How to pick, from crystals of three elements, a crystal with a given volume per atom

Our question is which of 16 crystals of three elements has a volume per atom of 17.93 Å³, allowing a tolerance of 0.60 Å³. We calculate the volume per atom with PBE in VASP 6.6.1, one candidate after another.

Before calculating anything, we collect the known mean atomic mass of every candidate in a table.

```
candidate,structure,mean atomic mass (u)
ScZrF4,P4/mmm,35
CsPbCl3,cubic perovskite,89
BeBi2C2,P-6m2,90
KMgF3,P4/mmm,24
HfTeSe5,P-6m2,100
Zn3BeTe4,Pmn2_1,89
Mg3Sn3N,P6_3/mcm,63
BaMoO3,cubic perovskite,56
Mg5TlO4,P4/mmm,39
InBiO,Pmmm,113
LiAl3O,Pm-3m,21
Na4AlO,P-3m1,22
LiTiH3,I4/mcm,12
TmOsH,P6_3/mmc,120
RbZrBr2,P4/mmm,84
Mg3Sn2N2,Immm,48
```

We can let earlier results guide the search. Among crystals of three elements, those with a higher mean atomic mass have mostly also shown a larger volume per atom.

For Zn3BeTe4, the first candidate, the result is 27.63 Å³. To bring the value down toward the target, we pick a crystal with a lower mean atomic mass, namely Mg3Sn2N2 with 48 u. It yields 18.00 Å³. That is close enough to 17.93 Å³, which makes this crystal the one we wanted. We needed two runs to find it.